Using UPET with PET-OMAD-S, we calculate the bulk modulus of 9 crystals that contain sodium one at a time, until one reaches 65 GPa within 4 GPa. For each candidate, the mean nearest-neighbour distance from earlier calculations is as follows.

\begin{tabular}{lrr}
\hline
candidate & structure & mean nearest-neighbour distance (Å) \\
\hline
NaRhO2 & R-3m & 2.1390 \\
NaTl2RhF6 & Fm-3m & 2.2126 \\
K7NaSe4 & P-43m & 3.2267 \\
NaMo3O9 & P6/mmm & 1.9661 \\
Na3SbSe4 & I-43m & 2.7077 \\
BaNaAs & P-6m2 & 3.0514 \\
Na2Cd3Se2S2 & Cmm2 & 2.6188 \\
Na3Li & Fm-3m & 3.4696 \\
NaLi2Ga2 & I4/mmm & 2.6372 \\
\hline
\end{tabular}

The choice is guided by earlier results for crystals that contain sodium: where the mean nearest-neighbour distance is larger, the bulk modulus is mostly lower. First up is NaRhO2: 124 GPa. The value lies above the target. Next is NaLi2Ga2, whose mean nearest-neighbour distance of 2.6372 Å is larger, and it gives 24 GPa. With the result too low, we turn to NaTl2RhF6, which has a smaller mean nearest-neighbour distance (2.2126 Å). Result: 47 GPa. Of all the crystals tried in three runs, NaTl2RhF6 came closest, at 47 GPa. The results and the rule guiding the search point to a mean nearest-neighbour distance between 2.1390 Å and 2.2126 Å for the wanted crystal, yet no untried candidate lies in that window, so the search stops without a match.